The task is to find the biaxial strain in the (0001) plane at which the band gap of SiSn (wurtzite) reaches 0.61 eV, within 0.01 eV. HSE06 calculations in PySCF provide the answer. These calculations use structures previously relaxed with PBE. The setup permits calculations at -0.5, 0, +0.5 and +1 % and at no other settings.

The first run, at 0 %, gives 0.70 eV. That is too high, and one run does not show which way to go, so the second run uses +1 %. It gives 0.52 eV. From the last two runs, a linear estimate gives about +0.50 %. The closest setting is +0.5 %, and it gives 0.61 eV. That meets the target of 0.61 eV within the tolerance, and the search stops.